The goal is to find, among 10 crystals that contain selenium, one with a band gap of 2.7 eV to within 0.1 eV. We compute the band gap candidate by candidate, using G0W0@PBE in VASP. Before any of these calculations, the crystal structures had been relaxed with PBEsol, which is another method. Already known for each candidate is its mean atomic mass, shown below.

```
candidate      structure  mean atomic mass (u)
SiSeS         I2_12_12_1                    46
TaTl3Se4           I-43m                   139
Be4Te3Se           P-4m2                    62
BaAg2Se2           P-3m1                   102
Na3CaYSe4          P-43m                    57
CsRbSe            P4/nmm                    99
ZrTiPb2Se6            Cm                   103
ZrHfSe2O2           Pmm2                    77
Na2MgSeS      I2_12_12_1                    36
Na2Se       antifluorite                    42
```

Earlier results for crystals that contain selenium show that those with a higher mean atomic mass mostly have a smaller band gap, so we use that to choose. Starting with ZrHfSe2O2, we get a band gap of 1.6 eV. This undershoots. The search turns to SiSeS, whose mean atomic mass is lower at 46 u. The result is 3.6 eV. If the change between the last two results were linear, the target would sit at a mean atomic mass of about 60 u. Among those left, Be4Te3Se is closest at 62 u. It gives 2.8 eV. So this is the crystal we were looking for.